# Finding the share of Zn replaced by Hg that gives ZnTe (P6_422) a target density

Here the goal is a density of 8.357 g/cm³ for ZnTe (P6_422), to within 0.100 g/cm³, by adjusting the share of Zn replaced by Hg. I did the calculations with PET-OMat-S in UPET. For this I'm restricted to runs at 0, 33.3, 66.7, 83.3 and 100 %.

At 83.3 % the first calculation gives 7.988 g/cm³. This is below the target, but one run isn't enough to know where to go, so the second run was at 33.3 %, giving 6.925 g/cm³. That moves the value the wrong way, so I went to 100 % instead. The result is 8.300 g/cm³. That falls inside the tolerance, and the search took three runs in total.

For reference, this is the full list of runs, in the order they were done.

| share replaced (%) | density (g/cm³) |
|---|---|
| 83.3 | 7.988 |
| 33.3 | 6.925 |
| 100 | 8.300 |